Locating a prescribed minimum direct gap within a set of crystals of four elements

We seek a crystal with a minimum direct gap of 3.94 eV, within 0.20 eV, among 15 crystals of four elements. Each candidate is calculated in turn with LDA, using GPAW 26.7.0. The crystal structures were relaxed beforehand with r2SCAN. The following table gives the known mean atomic mass of each candidate.

```
candidate	structure	mean atomic mass (u)
KScSiO4	P6_3	25
YScGa4N6	Cm	41
Zn2Cd3HgTe6	Cm	120
ScInBi2O6	R3	67
Zn3Pb3Te5S	P3m1	124
Ba2ZrSnO6	Fm-3m	58
Zn5Hg3SeS7	P3m1	77
NaTl2RhF6	Fm-3m	65
KGaSiO4	P6_3	29
BaZrAl2O6	I-42m	38
BeAg2GeS4	I-42m	53
LiMg2InS4	I-42m	37
HfTiAl4O10	Amm2	31
Sr3HfSn2O9	P4/mmm	55
LuAlGa2S6	R3	53
```

Earlier results for crystals of four elements show that the mean atomic mass and the minimum direct gap mostly move in opposite directions. This trend guides the choice of candidates. The first candidate is Sr3HfSn2O9. Its minimum direct gap comes out as 2.25 eV. This result is too low. A crystal with a lower mean atomic mass is taken next. This is KGaSiO4, with a mean atomic mass of 29 u, and it gives 3.98 eV. It meets the target of 3.94 eV within the tolerance. The search ends after two runs.